## Search among crystals of space group R3m by formation energy

Among 11 crystals of space group R3m, the aim is a formation energy of −1.635 eV/atom within 0.060 eV/atom. Candidates are calculated one after another with r2SCAN+D3(BJ) in the unnamed code. For each candidate, earlier calculations provide the volume per atom:

<table>
<tr><th>candidate</th><th>volume per atom (Å³)</th></tr>
<tr><td>WSe2</td><td>20.56</td></tr>
<tr><td>InGaZnO4</td><td>11.55</td></tr>
<tr><td>Ga2TeSe</td><td>27.36</td></tr>
<tr><td>K4CdAsP</td><td>36.24</td></tr>
<tr><td>WTeSe</td><td>22.88</td></tr>
<tr><td>GaInCdO4</td><td>12.62</td></tr>
<tr><td>Sc3ZnGaCdO8</td><td>11.95</td></tr>
<tr><td>Rb4CdAsP</td><td>40.78</td></tr>
<tr><td>ZnHg4Te4Se</td><td>32.28</td></tr>
<tr><td>Cs4CdAsP</td><td>45.91</td></tr>
<tr><td>AlN</td><td>10.33</td></tr>
</table>

Guiding the choice is a trend seen in earlier results for crystals of space group R3m: a larger volume per atom mostly goes with a higher formation energy. The first candidate is K4CdAsP, with a formation energy of −0.508 eV/atom. With the value above the target, WSe2 is tried next for its smaller volume per atom of 20.56 Å³. The result is −0.616 eV/atom. This is too high, so a crystal with a smaller volume per atom comes next: AlN, whose volume per atom is 10.33 Å³. It gives −1.661 eV/atom. Since the result falls within the tolerance of the target, this crystal is the answer and the search ends.